**Pressure as a route to a target lattice parameter a in NbAl4Mo (F222)**

Calculations with PBE in VASP serve to find the pressure that brings the lattice parameter a of NbAl4Mo (F222) to 4.890 Å, to within 0.007 Å. Calculations are available only at 0, 5, 10 and 15 GPa, so the answer must be chosen from these settings.

A first calculation at 0 GPa yields 5.034 Å.
It is known that pressure usually shortens the lattice parameters. The present value is too high, so the search moves to 10 GPa and obtains 4.934 Å.
A linear estimate places the target at about 14.4 GPa. At 15 GPa, the nearest available setting, the result is 4.893 Å.
The target of 4.890 Å is thereby reached within the tolerance, after three runs in total.